Among 9 crystals that contain magnesium, we look for one whose Young's modulus is 138.90 GPa, allowing 5.00 GPa. Each candidate's Young's modulus is calculated in turn using SevenNet-0 in SevenNet. Each candidate has already had its formation energy calculated, and these earlier results are summarised below.

```
candidate,structure,formation energy (eV/atom)
MgTiO3,C2/c,-2.94
Mg2Ni3B,R-3m,-0.26
Mg3N2O8,P2_1/c,-1.26
Mg4HfTiO8,P222_1,-3.00
MgPdO2,Pmna,-1.49
Mg2Ti3GaO8,R-3m,-2.69
Mg4CdS5,R3m,-1.26
Ba2Ca2LiMg3Zn4,Pm,-0.15
MgHg2Te2S,Imm2,-0.46
```

For crystals that contain magnesium, earlier results indicate that the formation energy and the Young's modulus mostly move in opposite directions, with a higher formation energy going with a lower Young's modulus. We let this guide the search. We start with MgHg2Te2S and obtain a Young's modulus of 26.73 GPa. The result is too low, so we pick Mg4HfTiO8, which has a lower formation energy of -3.00 eV/atom. Its calculation gives 166.24 GPa. Drawing a straight line through the last two results, we expect the target near a formation energy of -2.50 eV/atom. The closest remaining candidate is Mg2Ti3GaO8 (-2.69 eV/atom), which yields 142.61 GPa. This is the crystal we were looking for, so the search ends here after three runs.